This section records a search for the strain along [001] under uniaxial stress at which the density of LiGaO2 (P4/mmm) equals 5.393 g/cm³ to within 0.005 g/cm³. All runs used SevenNet-l3i5+D3(BJ) in SevenNet. The answer has to come from runs at -1.6, -0.8, 0, +0.8 and +1.6 %, as I cannot run at any other setting.

A first calculation at -1.6 % gives 5.417 g/cm³. The current value is too high. From physics, stretching a crystal usually lowers its density. The next setting is therefore 0 %, and there the value is 5.370 g/cm³.

A straight line through the last two runs reaches the target at about -0.78 %. The nearest setting available is -0.8 %, which gives 5.393 g/cm³. With this result the search is finished, after three runs in total.